**Setting the density of PtS (P4_2/mmc) by adjusting the biaxial strain in the (100) plane**

The density of PtS (P4_2/mmc) should come to 10.20 g/cm³, within 0.01 g/cm³. Runs with PBEsol in VASP 6.6.1 search for the biaxial strain in the (100) plane that gives it. The only available settings are 0, +0.5, +1 and +1.5 %.

First run at 0 %: 10.30 g/cm³. The current result is too high. This points to +0.5 %, because stretching a crystal usually lowers its density, and the run at +0.5 % gives 10.25 g/cm³. Drawing a straight line through the last two results puts the target near +1.00 %. The closest available setting is +1 %, which gives 10.20 g/cm³. With this result inside the tolerance, the search is complete.